The question is at which biaxial strain in the (0001) plane the density of SrMg2As2 (P-3m1) reaches 3.83 g/cm³, within 0.01 g/cm³. Calculations with PET-OMat-S in UPET provide the answer. Calculations are available only at -3, -2, -1 and 0 %, so the search is confined to these settings.

The value obtained at 0 %, the starting point, is 3.72 g/cm³. Because stretching a crystal usually lowers its density, a result that is too low points to the side of the range where -2 % lies, and the run at that setting gave 3.83 g/cm³. That result falls within the tolerance, which brought the search to an end.